## Screening crystals of three elements for a chosen bulk modulus

The question here is which of 12 crystals of three elements has a bulk modulus of 204.30 GPa, within 8.00 GPa. We calculate the bulk modulus one candidate at a time with PET-OMAD-S in UPET. Earlier calculations give us the mean nearest-neighbour distance of every candidate, as listed here:

```
candidate         structure  mean nearest-neighbour distance (Å)
Hf3CN2                P-3m1                                2.246
Nb6B3C                 Amm2                                2.188
Mg2SeS                  R3m                                2.478
Ti3Si5C8                P-4                                1.921
RbAg2I3                Cmcm                                2.967
Sc3TiRu4              Im-3m                                2.710
Ti3PtSi4                 Pm                                2.457
GeSnPb4                P3m1                                2.852
NbAlO4                 P2/c                                1.893
NbV4Mo                F-43m                                2.611
NaZnF3     cubic perovskite                                2.162
Sc2ZnS4              spinel                                2.395
```

Earlier results for crystals of three elements show that those with a larger mean nearest-neighbour distance mostly have a lower bulk modulus, and we use this to guide the choice. Our first choice is Mg2SeS, and we get 49.79 GPa. This is below the target. The next crystal is NbAlO4, whose mean nearest-neighbour distance of 1.893 Å is smaller. It gives 204.61 GPa. So this crystal is the one we wanted, and we are done.